## A search for volume per atom among crystals that contain sulfur

The aim is to find, among 9 crystals that contain sulfur, one with a volume per atom of 13.6 Å³, give or take 0.3 Å³. Candidates are calculated one by one with PET-MAD-S 1.6+D3(BJ) in UPET 0.3.1.

The table below gives the known mean atomic mass of each candidate.

```
candidate     structure  mean atomic mass (u)
BS                P-3m1                  21.4
BaS            P6_3/mmc                  84.7
SnSeS              P2/m                  76.6
Hf3TiS8            P2/m                  70.0
Zn4TeS3           P-43m                  60.7
W3MoS8             Pmm2                  75.3
AlGaIn2S6         P-6m2                  51.9
ZrSnSe2S2          P3m1                  72.0
Zn2Cd2TeSe2S       P31m                  84.1
```

In earlier results for crystals that contain sulfur, a larger volume per atom mostly came with a higher mean atomic mass, so the mean atomic mass serves as a guide.

1. First up is SnSeS, which gives 24.5 Å³.
2. That is too high, so a crystal with a lower mean atomic mass is next: AlGaIn2S6, whose mean atomic mass is 51.9 u. It gives 20.6 Å³.
3. Above target. Next is BS, chosen for its lower mean atomic mass (21.4 u), and it gives 13.5 Å³.

That is a match, which ends the search after three runs.